Searching among crystals of space group C222 that contain silicon for a set value of mean nearest-neighbour distance

The goal is to find, among 11 crystals of space group C222 that contain silicon, a crystal with a mean nearest-neighbour distance of 2.602 Å. A deviation of 0.040 Å is accepted. The mean nearest-neighbour distance of each candidate is computed separately with PBEsol in VASP 6.6.1.

The table below lists the mean atomic mass of each candidate, which is already known.

\begin{tabular}{lr}
\hline
candidate & mean atomic mass (u) \\
\hline
Si4GeSn & 50.61 \\
HfSi2O6 & 36.74 \\
Ta3Si2Ge4 & 98.84 \\
Zr2CoNi3Si4 & 52.98 \\
Zr2TiTaSi8 & 53.00 \\
Si2CO6 & 18.24 \\
SiC2O6 & 16.46 \\
TiNb2Si6 & 44.69 \\
ZrSi2O6 & 27.04 \\
Ti2WSi6 & 49.79 \\
TiSi2O6 & 22.23 \\
\hline
\end{tabular}

The choice of candidates follows a trend seen in earlier results for crystals of space group C222 that contain silicon. In these, a higher mean atomic mass usually comes with a larger mean nearest-neighbour distance. The first candidate is HfSi2O6. Its mean nearest-neighbour distance comes out as 1.657 Å. The result falls short of the target. So we choose Ta3Si2Ge4, whose mean atomic mass is higher at 98.84 u. Its result is 2.600 Å. This is the crystal that was looked for. No further candidates need to be checked.